# Step by step: choosing the biaxial strain in its plane for a wanted electron affinity in Bi2Te2Se (single layer)

Using PBEsol in GPAW, we will search for the biaxial strain in its plane at which the electron affinity of Bi2Te2Se (single layer) comes to 4.693 eV, allowing a deviation of 0.020 eV. For this question, the allowed settings are 0, +0.8, +1.6 and +2.4 %. A run at any other setting is not possible.

To begin, a run at +1.6 % yields 4.826 eV.
Too high so far. One run is not enough to tell the direction, so the next calculation is at +2.4 %, giving 4.946 eV.
Using a straight line through the two latest results, the estimate is about +0.71 %. The closest setting we can use is +0.8 %, and it yields 4.702 eV.
We are now within the tolerance, which ends the search after three runs.